For Ga4As3P (P-43m), we seek the share of As replaced by Sb at which the density equals 5.03 g/cm³ within 0.01 g/cm³, using PBE calculations in Quantum ESPRESSO. For reference, the available settings are 0, 33.3, 66.7 and 100 %, and no others.

The search starts at 100 %, with a result of 5.12 g/cm³. A value above the target at the outermost setting leaves settings on one side only. The next, 33.3 %, yields 4.95 g/cm³.

A linear estimate based on the two most recent runs points to about 65 %. Running at the nearest setting, 66.7 %, gives 5.03 g/cm³. This lies within the tolerance, so the search ends after three runs.